Finding the biaxial strain in the (001) plane at which Ba2CaTi3O9 (Amm2) reaches a target effective electron mass

Question: what biaxial strain in the (001) plane gives Ba2CaTi3O9 (Amm2) an effective electron mass of 0.86 mₑ, within 0.01 mₑ? The runs below use PBE as implemented in GPAW 26.7.0. Runs are available at -1.5, -0.75, 0, +0.75 and +1.5 % and at no other settings.

Starting at 0 %, I get 0.82 mₑ.
That is too low, and one run does not show which way to go, so I try -1.5 %. It gives 0.78 mₑ.
Fitting a straight line to the last two runs, I expect the target near +1.50 %. The run at +1.5 %, the nearest option, gives 0.88 mₑ.
Drawing a straight line through the last two results puts the target near +0.90 %. At +0.75 %, the nearest setting, I obtain 0.85 mₑ.
+0.75 % gives 0.85 mₑ, which is close enough to 0.86 mₑ. That completes the search in four runs.